Search among films with (11-20) faces for a crystal with a given net spin moment per atom

To find a net spin moment per atom of 2.30 μB within 0.08 μB among 12 films with (11-20) faces, candidates are calculated one at a time with PBE in VASP 6.6.1. The table lists the mean nearest-neighbour distance of each candidate from previous calculations.

```
candidate,crystal structure,film,mean nearest-neighbour distance (Å)
Ni2Cu(11-20),CdI2 type,6.3 Å,2.417
EuSnN2(11-20),P3m1,3.8 Å,2.101
Ta2VN3(11-20),–,"9 Å, V at the surface",2.118
CoAg(11-20),WC type,9.5 Å,2.491
EuGe2(11-20),P6/mmm,8.8 Å,2.756
MnTe(11-20),NiAs type,6.3 Å,2.711
Ni(11-20),hcp,6.2 Å,2.395
V2Mo3N5(11-20),–,"7 Å, V at the surface",2.080
Mn2TeS(11-20),R3m,6.3 Å,2.441
CoPt(11-20),R-3m,8.1 Å,2.540
AlCoCu(11-20),P3m1,6.7 Å,2.428
MnSb(11-20),NiAs type,4.1 Å,2.647
```

Previous results for films with (11-20) faces link a larger mean nearest-neighbour distance mostly to a larger net spin moment per atom, and the choice is based on this. For the first candidate, EuSnN2(11-20), the net spin moment per atom is 1.63 μB. Too low. The next candidate has a larger mean nearest-neighbour distance: Ni(11-20), at 2.395 Å, gives 0.68 μB. Contrary to the rule of thumb, the result moved away from the target with Ni(11-20). Factors other than the mean nearest-neighbour distance play a role, and we go on. A larger mean nearest-neighbour distance should raise the result, so EuGe2(11-20) (2.756 Å) is calculated next, giving 2.31 μB. This result is within tolerance of the target, so this is the crystal sought.